## Locating a wanted density among crystals that contain chromium

Which of 11 crystals that contain chromium reaches a density of 7.481 g/cm³, within 0.300 g/cm³? To answer this, the density is calculated with MACE-MPA-0 in MACE, one candidate after another.

Already known for each candidate is the mean atomic mass, which the following table lists.

| candidate | structure | mean atomic mass (u) |
|---|---|---|
| ZrNbCrN3 | P3m1 | 46 |
| Cr6Cu2CN | Fm-3m | 47 |
| CrGaF5 | Immm | 31 |
| TiCrH | Amm2 | 34 |
| CrS2 | I-42d | 39 |
| CrO2 | P4_2/mnm | 28 |
| NbCr2MoN2 | P4mm | 53 |
| Cr3Ga2Fe3C2 | P-4m2 | 49 |
| Cr3PtN | Pm-3m | 73 |
| CrAu4 | I4/m | 168 |
| Cr2TeSe | P-6m2 | 78 |

Earlier results for crystals that contain chromium show that those with a higher mean atomic mass mostly have a higher density, and this trend guides the choice of candidates. The first candidate is CrO2, and its density is calculated to be 4.616 g/cm³. The result lies below the target, so the next candidate should have a higher mean atomic mass. This is NbCr2MoN2, whose mean atomic mass is 53 u, and it yields 8.053 g/cm³. Drawing a straight line through the two most recent results places the target near a mean atomic mass of 49 u, so Cr3Ga2Fe3C2, the closest of those left at 49 u, is calculated next and yields 7.218 g/cm³. Cr3Ga2Fe3C2 meets the target with 7.218 g/cm³, and the search ends after three runs.